Finding the biaxial strain in the (0001) plane that gives InAs (wurtzite) the wanted volume per atom

This part looks for the biaxial strain in the (0001) plane that gives InAs (wurtzite) a volume per atom of 27.64 Å³, within 0.10 Å³. All runs use PET-OMAD-S in UPET 0.3.1. The workflow supports runs at -3, -1.5, 0, +1.5 and +3 % and at no other settings.

At 0 %, the first run gives 28.27 Å³. So far the result is too high. We know that stretching a crystal usually gives it more volume, and that points the search toward -3 %. The run with -3 % gave 27.09 Å³.

A straight line through the last two runs reaches the target at about -1.6 %. The nearest available setting is -1.5 %, which gives 27.69 Å³. The run at -1.5 % gives 27.69 Å³, which meets the target. The search took three runs.